**Screening crystals of space group Cm that contain oxygen for a target minimum direct gap**

This section reports on a search among 14 crystals of space group Cm that contain oxygen for one with a minimum direct gap of 3.5 eV, with a tolerance of 0.1 eV. Each candidate is calculated in turn with PBEsol in the unnamed plane-wave code.

The formation energy of each candidate is known from earlier calculations and is listed below.

```
candidate   formation energy (eV/atom)
NbGa2SbO8                        -1.96
ScGaO3                           -2.69
ScAl2GaO6                        -2.82
LaScTa2O8                        -3.20
BaZr2PbO6                        -2.95
Mg5ZnO6                          -2.49
ScInO3                           -2.54
ZrSn2Pb3O9                       -1.82
In2SiGeO7                        -1.99
ZrHfTi2O8                        -3.30
MgZn6CdO8                        -1.55
ScGa3O6                          -2.28
Sc2NbSbO8                        -2.73
Zn3CdO4                          -1.33
```

Among crystals of space group Cm that contain oxygen, earlier results indicate that a higher formation energy mostly goes with a smaller minimum direct gap. The selection of candidates is guided accordingly. The search started from ZrSn2Pb3O9, for which the calculated minimum direct gap is 3.0 eV. Since the value falls short of the target, the next candidate was chosen with a lower formation energy. This is NbGa2SbO8, at -1.96 eV/atom, and the result was 2.6 eV. The outcome for NbGa2SbO8 departs from the rule of thumb, as it moved away from the target. This shows that formation energy alone does not decide the matter. The search goes on. Because the result is too low, a candidate with a lower formation energy followed, namely Mg5ZnO6 with -2.49 eV/atom. The calculated value is 2.9 eV. The last result is too low, so a crystal with a lower formation energy was taken next: ScAl2GaO6, with a formation energy of -2.82 eV/atom. It gave 4.0 eV. A linear estimate from the last two results suggests a formation energy of roughly -2.67 eV/atom. The closest remaining candidate is ScGaO3, with -2.69 eV/atom, whose calculation yielded 2.9 eV. Joining the last two results by a straight line gives a formation energy of about -2.76 eV/atom for the target. Among those left, Sc2NbSbO8 (-2.73 eV/atom) is nearest, and its result was 3.5 eV. The result matches the target of 3.5 eV, so this is the crystal that was looked for.